Using r2SCAN in the unnamed code, I calculate the minimum optical phonon frequency of 13 crystals of space group Imm2 that contain arsenic one at a time until one reaches 63.93 cm⁻¹ within 3.00 cm⁻¹.

From earlier calculations I already have the mean nearest-neighbour distance for every candidate:

| candidate | mean nearest-neighbour distance (Å) |
|---|---|
| Ga5SbAs4 | 2.471 |
| In3Sb2As | 2.715 |
| Al5SbAs4 | 2.478 |
| In5Sb3As2 | 2.709 |
| GaIn2AsN2 | 2.111 |
| AlGaInAs3 | 2.493 |
| In5SbAs4 | 2.662 |
| Al5As4P | 2.425 |
| Ga3Sb2As | 2.527 |
| Al3AsP2 | 2.384 |
| In3AsP2 | 2.570 |
| Al2Ga2InAs5 | 2.478 |
| AlGa2AsP2 | 2.376 |

In earlier results for crystals of space group Imm2 that contain arsenic, the minimum optical phonon frequency mostly went down when the mean nearest-neighbour distance went up. This guides the search.

1. The first candidate is GaIn2AsN2, with a minimum optical phonon frequency of 92.67 cm⁻¹.
2. That is too high, so I take a crystal with a larger mean nearest-neighbour distance next: AlGa2AsP2, whose mean nearest-neighbour distance is 2.376 Å. It gives 103.80 cm⁻¹.
3. The rule of thumb fails for AlGa2AsP2: its result is further from the target. So the mean nearest-neighbour distance does not settle it, and I keep searching. As the value is above the target, In5SbAs4 is tried next, having a larger mean nearest-neighbour distance (2.662 Å). It yields 40.71 cm⁻¹.
4. A straight line through the last two results puts the target at a mean nearest-neighbour distance of about 2.557 Å. Of the candidates left, In3AsP2 comes nearest, with 2.570 Å, and it gives 60.29 cm⁻¹.
5. From the last two results, a linear estimate puts the target at a mean nearest-neighbour distance of about 2.553 Å. Among the remaining crystals, Ga3Sb2As is closest with 2.527 Å. It gives 60.41 cm⁻¹.
6. Too low, so I move to a smaller mean nearest-neighbour distance and pick AlGaInAs3 (2.493 Å). The result is 62.15 cm⁻¹.

The result lies within the tolerance, so this crystal is the one sought.